Calculations with rigid-ion Morse in LAMMPS 22 Jul 2025 are used to find the biaxial strain in the (001) plane at which the mean nearest-neighbour distance of Al2O3 (Pna2_1) matches 1.764 Å, with a tolerance of 0.001 Å. Runs were possible at -2, -1, 0, +1 and +2 % only, and the discussion below is confined to these settings.

The search begins at -1 %, where the result is 1.757 Å.

At 0 %, the calculation gives 1.765 Å. This setting was selected because the preceding value was too low and because stretching a crystal usually moves its atoms apart.

With this result, the target of 1.764 Å is met within the tolerance, and the search concludes after two runs.